The aim was to find the strain along [0001] under uniaxial stress at which the density of Mo5Si3 (P6_3/mcm) reached 8.125 g/cm³, within 0.006 g/cm³. This was determined by calculations with PBE in VASP. The calculations were restricted to -3, -2, -1 and 0 %, and no other settings were available.

The initial setting was 0 %, for which 8.012 g/cm³ was obtained. The current value was too low, and because stretching a crystal usually lowers its density, the search turned to the side this implied. At -1 % the result was 8.051 g/cm³. A straight line through the last two results reached the target at about -2.9 %. The nearest available setting was -3 %, which gave 8.126 g/cm³. The value was within the tolerance, so the search concluded after three runs.